For CaSe (rock salt), which pressure brings the mean nearest-neighbour distance to 2.880 Å, within 0.005 Å? Each trial is a PBEsol calculation in Quantum ESPRESSO 7.5. The available settings are 0, 1.5, 3 and 6 GPa. There are no runs at any other setting.

Starting point: 0 GPa, which gives 2.931 Å. Current value: too high. The physics says that pressure usually brings the atoms closer together, so the next setting is 1.5 GPa, and it yields 2.905 Å.

On a straight line through the last two results, the target sits at about 2.9 GPa. At 3 GPa, the nearest setting, we get 2.881 Å. That is within the tolerance, so the search stops here.